Search for a target band gap in a set of crystals that contain bismuth

This brief records a search among 8 crystals that contain bismuth for a band gap of 0.33 eV (tolerance 0.02 eV). Each candidate is calculated in turn with FLEUR at the LDA level. All calculations start from geometries previously relaxed with HSE06+D3. Each candidate is listed below together with its known mean atomic mass.

| candidate | structure | mean atomic mass (u) |
|---|---|---|
| Bi2Te3 | R3m | 160.15 |
| Bi4Sb2Se3 | P-3m1 | 146.26 |
| InBiS3 | R3m | 84.00 |
| Bi4As2Se3 | P-3m1 | 135.85 |
| Bi2Te2S | R-3m | 141.04 |
| Bi4P2Se3 | P-3m1 | 126.09 |
| Bi2Te2Se | R-3m | 150.43 |
| InBiSe3 | R3m | 112.14 |

Earlier results for crystals that contain bismuth show that those with a higher mean atomic mass mostly have a smaller band gap. This relation guides the choice of the next candidate.

The first result, for Bi2Te2S, is 0.23 eV.

The value lies below the target. Moving to a lower mean atomic mass, the next choice is Bi4P2Se3 (mean atomic mass: 126.09 u), with the result 0.29 eV.

The straight line through the two most recent results reaches the target near a mean atomic mass of 116.12 u. InBiSe3, with 112.14 u, is the closest candidate left. Its result is 0.74 eV.

For the target of 0.33 eV, the mean atomic mass should lie between 112.14 u and 126.09 u, according to the results obtained and the rule applied throughout the search. No untried candidate falls within that window, and the search therefore ends here without a result. The closest value, 0.29 eV, was found for Bi4P2Se3.